**Searching crystals of space group P2 for a target band gap**

Question: which of 11 crystals of space group P2 has a band gap of 4.61 eV, within 0.20 eV? The band gap is calculated one candidate at a time with PBE in VASP 6.6.1. The calculations used structures previously relaxed with PBEsol. Known mean atomic mass of each candidate:

| candidate | mean atomic mass (u) |
|---|---|
| HfSiO4 | 45.1 |
| Sn2Sb | 119.7 |
| WMoSi4 | 65.4 |
| SiCO4 | 17.3 |
| GeCO4 | 24.8 |
| MgTa2SiO8 | 45.2 |
| ZrSiGeO6 | 32.0 |
| Mn2Fe2Ni7Pt5 | 100.5 |
| ZrTaWMoSi8 | 64.7 |
| Na6WSnO8 | 35.5 |
| TiSiO4 | 23.3 |

Among crystals of space group P2, a higher mean atomic mass has mostly gone with a smaller band gap in earlier results. The search uses this to pick candidates.

The first candidate is SiCO4. Its band gap comes out as 6.54 eV. The result is too high. Moving to a higher mean atomic mass, HfSiO4 at 45.1 u gives 4.74 eV. This crystal meets the target within the tolerance. The search stops here.